# Setting the volume per atom of CoSb3 (Im-3) by strain along [111] under uniaxial stress

At which strain along [111] under uniaxial stress does the volume per atom of CoSb3 (Im-3) reach 23.781 Å³, within 0.010 Å³? MACE-MPA-0 calculations in MACE answer this. The accessible settings are limited to 0, +0.5, +1 and +1.5 %.

The search starts at 0 %, which gives 23.756 Å³. So far the result is too low. Because stretching a crystal usually gives it more volume, the search moves to +0.5 %. The result there is 23.809 Å³. The search ends without a match. The neighbouring settings 0 % and +0.5 % give results on either side of 23.781 Å³, both outside the tolerance. 0 % comes closest, with 23.756 Å³. Linear interpolation puts the target at about +0.24 %.